### Matching a target minimum direct gap within crystals of space group Pbam

Which of these 9 crystals of space group Pbam reaches a minimum direct gap of 4.5 eV (within 0.1 eV)? We check one candidate after another with HSE06@PBE calculations in GPAW 26.7.0. All geometries were relaxed with r2SCAN beforehand.

Here are the candidates with their known mean atomic mass:

```
candidate,mean atomic mass (u)
Ca2GeO4,31
Mg2SiO4,20
Nb2O5,38
Ca2SnO4,38
Nb2Pd3Se8,87
PbZrO3,69
Sr2PbO4,64
Ta2O5,63
Ca2PbO4,50
```

In earlier results for crystals of space group Pbam, the crystals with a smaller minimum direct gap were mostly the ones with a higher mean atomic mass, so we use the mean atomic mass to guide the search.

Starting with Mg2SiO4, we get 6.6 eV. That is too high, so we pick a crystal with a higher mean atomic mass next: Ca2PbO4, whose mean atomic mass is 50 u. It gives 3.0 eV. Since that falls short, we go for a lower mean atomic mass. Ca2GeO4, with a mean atomic mass of 31 u, gives 4.7 eV. The result is above the target, so we move to a higher mean atomic mass and try Nb2O5, at 38 u. It gives 4.5 eV. The result falls inside the tolerance, so this crystal is the one we were after.